Searching crystals of two elements for a set band gap

The task was to find, among 16 crystals of two elements, one whose band gap was 1.388 eV within 0.100 eV. Candidates were calculated one at a time with PBE+D3 in Quantum ESPRESSO. Structural relaxation had been done separately, with PBEsol.

Below is the mean atomic mass of each candidate, which was known before the search.

```
candidate    structure  mean atomic mass (u)
SnO2            P3_221                 50.24
LiH          rock salt                  3.97
In2S3             R-3c                 65.16
Ga2O3             R-3c                 37.49
CaGe2           I4/mmm                 61.78
AlAs       zinc blende                 50.95
MgTe          wurtzite                 75.95
SnP            WC type                 74.84
Al2S3             R-3c                 30.03
In7Bi            P-6m2                126.59
Si3N4            Fd-3m                 20.04
Ge3C              P3m1                 57.48
SiO2            rutile                 20.03
Sn3N4           P6_3/m                 58.88
LaMg3            Fm-3m                 52.96
Al4C3             R-3m                 20.57
```

The choice was guided by earlier results for crystals of two elements: a higher mean atomic mass mostly went with a smaller band gap.

The band gap of Si3N4, the first candidate, was 3.409 eV.

The value exceeded the target, so we moved to a higher mean atomic mass and took Sn3N4 (58.88 u), which gave 0.183 eV.

Following a straight line through the last two points to a mean atomic mass of about 44.37 u, we chose SnO2 (50.24 u). The result was 1.881 eV.

A linear estimate from the last two results gave a mean atomic mass of about 52.75 u. The closest remaining candidate was LaMg3 (52.96 u), which gave 0.000 eV.

Since the result was too low, we chose AlAs, with a lower mean atomic mass of 50.95 u. It gave 1.452 eV.

This was the crystal the search had been looking for, found after five runs.